# Pressure as a control on the lattice parameter a of GeSnN2 (R-3m)

Calculations with r2SCAN in VASP 6.6.1 are used to determine the pressure at which GeSnN2 (R-3m) has a lattice parameter a of 3.279 Å, to within 0.002 Å. It should be kept in mind that the calculations were restricted to 0, 2.5, 5 and 7.5 GPa.

At 0 GPa, the initial run returns 3.293 Å. The current value is too high, and the physics offers a clear guide here: pressure usually shortens the lattice parameters. Following this, the search turns to 5 GPa, where the value is 3.265 Å. A linear estimate from the last two results places the target near 2.5 GPa. We therefore run at 2.5 GPa, the closest available setting, and obtain 3.278 Å. The value falls within the tolerance, and the search stops here, having used three runs.